Here we have 16 films that contain tin. We want one whose work function is 4.085 eV, give or take 0.070 eV. The runs use PBE in GPAW, one candidate at a time. The table shows the mean nearest-neighbour distance for each candidate. These values come from earlier calculations.

| candidate | crystal structure | film | mean nearest-neighbour distance (Å) |
|---|---|---|---|
| Pt3SnPb2(10-10) | – | 11 Å, Sn at the surface | 2.796 |
| Sn3F(111) | – | 12 Å, H-capped, F at the surface | 2.401 |
| Cu2Au2SiSn(001) | – | 13 Å, Si at the surface | 2.636 |
| Cu2AuSn(100) | Ama2 | 8.9 Å | 2.654 |
| BaSn(001) | Cmcm | 14.2 Å | 3.302 |
| ScTaPd2Sn2(11-20) | R3m | 6.7 Å | 2.676 |
| Ga2GeSn(100) | – | 11 Å, Ge at the surface | 2.772 |
| Lu3AuHg2Sn3(110) | – | 7 Å, Hg at the surface | 2.902 |
| SnSb(100) | – | 12 Å, Sb at the surface | 2.960 |
| Si6SnC(11-20) | R3m | 7.5 Å | 2.128 |
| GaCo2Sn(110) | P4/mmm | 4.3 Å | 2.552 |
| CuSn(10-10) | NiAs type | 3.6 Å | 2.576 |
| HfSnO4(010) | Cmmm | 3.4 Å | 2.055 |
| GaSn(100) | I-4m2 | 16.6 Å | 2.932 |
| Ga2SiSn(100) | – | 11 Å, Si at the surface | 2.722 |
| AgSn2(111) | fluorite | 3.9 Å | 2.903 |

Earlier results for films that contain tin show a pattern. Those with a larger mean nearest-neighbour distance mostly have a smaller work function. We use this to choose the next candidate.

The search begins with AgSn2(111), which gives 4.184 eV. Too high. We need a larger mean nearest-neighbour distance, so we take GaSn(100) (2.932 Å). It gives 4.095 eV. It is within the tolerance, so the search ends with this crystal.